Minimum direct gap of CdCl2 (R-3m) against biaxial strain in the (0001) plane, aiming for a target value

For CdCl2 (R-3m), at which biaxial strain in the (0001) plane does the minimum direct gap come to 4.239 eV within 0.020 eV? This is settled by r2SCAN+D3(BJ) calculations in GPAW. We can run at -1.5, -0.75, 0, +0.75 and +1.5 % and at no other settings.

Starting at 0 %, the result is 4.367 eV. Too high so far. A second run at -0.75 % is needed to see which way to move. Result: 4.383 eV. The value moved away from the target, so we turn back and try +0.75 % on the other side, which gives 4.276 eV. Drawing a straight line through the last two points puts the target near +1.27 %. We run the nearest available setting, +1.5 %, and get 4.182 eV. Neither +0.75 % nor +1.5 % is close enough, although 4.239 eV lies between their results and no setting exists in between. The nearer of the two is +0.75 %, at 4.276 eV. A linear estimate gives roughly +1.05 % for the target.